# Determination of the biaxial strain in the (001) plane at which Ge2SiN4 (I-42d) attains a target band gap

The biaxial strain in the (001) plane at which the band gap of Ge2SiN4 (I-42d) reaches 2.38 eV, within 0.03 eV, was sought by calculations at the PBEsol level with Quantum ESPRESSO 7.5. Only the settings -2, -1, 0, +1 and +2 % can be used for the runs.

The search was started at 0 %. The result was 2.58 eV. The first value lies above the target. To establish which way to proceed, a second run was carried out at -1 %. The result was 2.72 eV. A straight line through the last two runs reaches the target at about +1.4 %. The nearest available setting, +1 %, was used next and gave 2.44 eV. The last step went in the right direction but not far enough. The next run was therefore made further on, at +2 %, and gave 2.29 eV. Between +1 % and +2 %, which are neighbours among the available settings, the target of 2.38 eV is passed, but neither of their results falls within the tolerance. The result closest to the target is that of +1 %, with 2.44 eV. By a straight line between the two results, the target would be reached at about +1.4 %.